### Finding the biaxial strain in the (010) plane that gives Mg2InAu (Pmm2) a chosen in-plane stress

Wanted is the biaxial strain in the (010) plane at which the in-plane stress of Mg2InAu (Pmm2) comes to -1.23 GPa, give or take 0.20 GPa. The answer comes from calculations with PBE in VASP. Results can be obtained at -2, -1, +1 and +2 % only.

The search begins at -2 %, which gives -1.54 GPa. So far the value is too low. It is known that more stretching needs more tensile stress. This points to -1 % as the next setting. The result is -0.76 GPa. The settings -2 % and -1 % are neighbours. The target -1.23 GPa lies between their results. Neither result is within the tolerance. The closest is -2 %, with -1.54 GPa. A straight line between the two results reaches -1.23 GPa at about -1.6 %.